Search among 14 crystals that contain gallium for an elastic constant C33 of 92.58 GPa (tolerance 10.00 GPa). Each candidate run separately, PBE in Quantum ESPRESSO. From earlier calculations, formation energy is already available for each candidate:

```
candidate   structure  formation energy (eV/atom)
Al5GaN6          P31m                     -1.2484
ScGaIn2O6       P-6m2                     -2.0631
AlGa2P3          P3m1                     -0.4966
GaInS3            R32                     -0.4947
AlGa2SbAs2      I-4m2                     -0.3039
CaGa2P2      P6_3/mmc                     -0.6990
GaInCdSe4         I-4                     -0.6006
GaSb         wurtzite                     -0.1522
AlGa2AsP2        P3m1                     -0.4605
Ga3As2P          P3m1                     -0.3666
Ga2AsP          P-4m2                     -0.3815
AlGaIn2O6       P-6m2                     -1.9702
AlGaO3            R32                     -2.3700
Sc2GaN3         P-3m1                     -1.2560
```

Among crystals that contain gallium, those with a higher formation energy have mostly had a lower elastic constant C33 in earlier results, so the search uses formation energy as a guide.

1. Run 1, Al5GaN6: elastic constant C33 362.53 GPa.
2. Too high, so the search moves to a higher formation energy. GaSb, with -0.1522 eV/atom, gives 99.01 GPa.

This is the crystal sought. Search closed.